Which thickness of a hydrogen-capped film with (110) faces gives C (diamond) the wanted ionisation energy

Which thickness of a hydrogen-capped film with (110) faces puts the ionisation energy of C (diamond) at 4.0 eV, allowing 0.1 eV either way? Runs with PBE+D3(BJ) in SIESTA provide the answer. These calculations start from structures relaxed with PBEsol. Runs were possible at a fixed set of values, namely 3.8, 5, 6.3 and 7.5 Å.

At 5 Å, the first calculation yields 3.6 eV. That is too low. A single run does not show which way to go, so a second run follows at 7.5 Å. It gives 3.3 eV. The value got worse, not better. We turn around and run at 3.8 Å. It gives 4.0 eV. It lies within the tolerance of the target. No further run is needed.